Runs with PET-OMAD-S in UPET 0.3.1 are to find the strain along [001] under uniaxial stress at which the transverse strain of SiGeSn (Pmm2) is 0.281 %, within 0.050 %. The settings are limited to -1.5, -0.75, +0.75 and +1.5 %.

Beginning at +0.75 %: -0.232 %. So far the value is too low. It is known that a crystal that is stretched in one direction usually shrinks across it, so the next run uses -0.75 % and gives 0.285 %. This lies within tolerance. No further runs are needed.